A density of 2.3 g/cm³, within 0.1 g/cm³, is sought among 11 crystals of space group Imm2, calculating the candidates one by one with PBE in VASP 6.6.1. The mean atomic mass of each candidate is already known and is listed below.

| candidate | mean atomic mass (u) |
|---|---|
| CaH5 | 7.5 |
| Ga3SbAs2 | 80.1 |
| AlP | 29.0 |
| Cd2S5 | 55.0 |
| SrO | 51.8 |
| AgCl | 71.7 |
| HS | 16.5 |
| AlAs | 51.0 |
| Zn2BeTe3 | 87.1 |
| Zn5Ag2SiTe8 | 99.5 |
| Cd3SeS2 | 80.1 |

For crystals of space group Imm2, earlier results show that a higher mean atomic mass mostly goes with a higher density, and this guides the choice. For Cd2S5, the first candidate, the density comes out as 3.1 g/cm³. Too high. Moving to a lower mean atomic mass, the next candidate is AlAs (51.0 u), which gives 3.6 g/cm³. Contrary to the rule of thumb, AlAs lies further from the target, which shows that the mean atomic mass does not decide alone. The search continues. Since the result lies above the target, the next candidate should have a lower mean atomic mass. The choice is AlP (29.0 u), giving 2.3 g/cm³. The crystal sought is thus found, its value meeting the target of 2.3 g/cm³ within the tolerance.